For KAg2PS4 (I-42m), we looked for the pressure at which the lattice parameter a was 6.58 Å, give or take 0.01 Å. We ran PET-MAD-S 1.6 in UPET at one setting after another. We could only run calculations at 0, 2, 4 and 6 GPa, so we limited the search to these settings.

We started at 0 GPa and got 6.61 Å.

At this point the value was too high. We knew that pressure usually shortens the lattice parameters, so we chose 2 GPa as the next setting, on the side that this pointed to. It gave 6.58 Å. This result was within the tolerance. At 2 GPa, the value was 6.58 Å, close enough to 6.58 Å, after two runs.